### Which of the crystals that contain gallium reaches the wanted minimum direct gap

Among 11 crystals that contain gallium, one with a minimum direct gap of 2.868 eV (tolerance 0.100 eV) is wanted. Candidates are calculated singly with PBEsol in CP2K 2026.2. Structures come from an earlier relaxation with r2SCAN.

Known values of the mean atomic mass for the candidates:

```
candidate,structure,mean atomic mass (u)
Al2Ga2SnO8,C2/m,34
AlGa3O6,R-3,33
AlGa2In3P6,Pm,58
Ga2O3,C2/m,37
Sr2TaGaO6,I4/m,52
Al2Ga2SiO8,C2/m,27
GaSnBO4,Pnma,38
AlGa5P6,C222,47
LaScGa2O6,I-42m,42
AlGa3SbAs3,Amm2,73
ScGa2InO6,R3,40
```

Among crystals that contain gallium, a higher mean atomic mass has mostly gone with a smaller minimum direct gap in earlier results. The search uses this to pick candidates. Starting with Ga2O3, we obtain a minimum direct gap of 2.164 eV. The result is below the target. We move to a lower mean atomic mass and try Al2Ga2SiO8 (27 u), which gives 3.534 eV. Joining the last two results by a straight line gives a mean atomic mass of about 32 u. AlGa3O6, with 33 u, is nearest among those left and yields 3.420 eV. Since the value is too high, we choose Al2Ga2SnO8, whose mean atomic mass is higher at 34 u. The result is 2.864 eV. This crystal meets the target of 2.868 eV within tolerance, so the search stops.